Finding the strain along [0001] under uniaxial stress that gives SiGeSn2 (R3m) the wanted mean nearest-neighbour distance

At which strain along [0001] under uniaxial stress does the mean nearest-neighbour distance of SiGeSn2 (R3m) reach 2.5461 Å, within 0.0009 Å? To answer this, we ran LDA calculations in VASP 6.6.1. The available runs cover -3, -2, -1 and 0 %, and nothing in between or beyond.

The first run, at 0 %, gives 2.5589 Å. The value so far is too high. Since stretching a crystal usually moves its atoms apart, the next setting to try is −2 %, which gives 2.5489 Å. Going by a straight line through the last two runs, the target should be at about −2.6 %. Running at the nearest setting, −3 %, gives 2.5445 Å. This search has no setting that works. The target of 2.5461 Å sits between the results for −3 % and −2 %, which are next to each other among the available settings, and neither is close enough. Of the two, −3 % comes nearest with 2.5445 Å. A linear interpolation gives about −2.6 % for the target.

Here are all the runs described above, in the order they were made.

```
strain (%)  mean nearest-neighbour distance (Å)
0                                        2.5589
−2                                       2.5489
−3                                       2.5445
```